Calculations with PBE in the unnamed code are used to locate the pressure at which the minimum direct gap of ScAl2InN4 (P3m1) reaches 1.682 eV to within 0.008 eV. Runs are limited to 0, 3, 6 and 9 GPa, and no intermediate settings are available.

Starting at 0 GPa, we obtain 1.619 eV. At the extreme setting used first, the value was too low. Settings on one side are therefore the only ones left, and 3 GPa was tried next. It gave 1.661 eV. This step went the right way without reaching the target. Continuing in the same direction to 9 GPa gives 1.732 eV. A straight line through the last two runs reaches the target at about 4.8 GPa. The nearest available setting is 6 GPa, which gives 1.699 eV. The settings 3 GPa and 6 GPa are neighbours, and their results bracket the target of 1.682 eV. Neither result is within the tolerance, so no setting satisfies the search. The best available is 6 GPa, which gives 1.699 eV, while a linear estimate places the target at about 4.7 GPa.